**Finding the biaxial strain in the (0001) plane at which MgZn3O4 (P3m1) reaches a target volume per atom**

The task is to find the biaxial strain in the (0001) plane at which MgZn3O4 (P3m1) has a volume per atom of 11.53 Å³, to within 0.01 Å³. Calculations with PBEsol+D3, performed in SIESTA 5.4.2, provide the answer. The setup permits calculations at -1.6, -0.8, 0, +0.8 and +1.6 %, and no other values can be chosen.

We begin at 0 % and obtain 11.69 Å³.

Because the current value is too high and stretching a crystal usually gives it more volume, the setting is moved accordingly. The run at -1.6 % gives 11.52 Å³. This agrees with the target of 11.53 Å³ within the tolerance, which concludes the search after two runs.